### A search among crystals that contain selenium for a given minimum direct gap

This search goes through 10 crystals that contain selenium to find one with a minimum direct gap of 2.56 eV within 0.09 eV. The calculations use LAK in VASP 6.6.1, one crystal at a time. Structural relaxation had been done separately, with PBEsol, prior to the calculations reported here. Each candidate's mean atomic mass, which is known beforehand, is given below.

```
candidate            mean atomic mass (u)
SnPb2TeSe2 (Imm2)                     136
Cd3TeSeS (Imm2)                        96
MgCd5Se3S3 (Pm)                        77
Zn4TeSe3 (R3m)                         78
Mn2TeSe (P-6m2)                        79
MgZn2Se3 (Imm2)                        65
Sc2GeTe2Se2 (I-4m2)                    82
Mg3Zn5SeS7 (P3m1)                      44
Zn4PbSe5 (R3m)                         86
Ta2BiPSe4O4 (Cm)                       82
```

For crystals that contain selenium, previous results indicate that the minimum direct gap is mostly smaller where the mean atomic mass is higher. This trend is used to choose candidates.

For Sc2GeTe2Se2, the first crystal calculated, the result is 0.64 eV. That is below the target, so we choose MgZn2Se3, whose mean atomic mass of 65 u is lower. It gives 2.79 eV. A straight line through the last two results places the target at a mean atomic mass of about 67 u. The closest remaining candidate is MgCd5Se3S3 (77 u), which gives 1.87 eV. The search ends here without a match. Based on the results so far and the rule that guided the search, the wanted crystal should have a mean atomic mass between 65 u and 77 u, but none of the untried candidates falls in that range. The closest result came from MgZn2Se3, at 2.79 eV.